# Matching a set minimum direct gap within a group of crystals that contain arsenic

We search 11 crystals that contain arsenic for a minimum direct gap of 3.249 eV, within 0.100 eV. Each candidate needs its own calculation. These use PBE+D3(BJ) in VASP. We start from known values. The table shows the mean nearest-neighbour distance of each candidate, taken from earlier calculations.

| candidate | mean nearest-neighbour distance (Å) |
|---|---|
| SiGeAs2Cl2 (C2) | 2.1757 |
| Al2InAs3 (I-4m2) | 2.4905 |
| As5P3O12 (P1) | 1.7120 |
| LiAsBr4 (C2/m) | 2.6583 |
| Ti2AsPCl2 (Pm) | 2.4475 |
| BAs (zinc blende) | 2.0663 |
| GaInAsP (R3m) | 2.4332 |
| As2CO5 (Imm2) | 1.6347 |
| Sb4AsTe4Br (Cm) | 2.9213 |
| InAs3Se3S3 (R3m) | 2.6057 |
| As4Te3S3 (C2/m) | 2.5854 |

Earlier data on crystals that contain arsenic help here. In these, the minimum direct gap is mostly smaller where the mean nearest-neighbour distance is larger. This tells us which candidate to try.

1. Al2InAs3 is calculated first. Its minimum direct gap is 1.056 eV.
2. The result is below the target. The next candidate should have a smaller mean nearest-neighbour distance. We take As5P3O12, whose mean nearest-neighbour distance is 1.7120 Å. It gives 3.218 eV.

This crystal meets the tolerance. The search ends after two runs.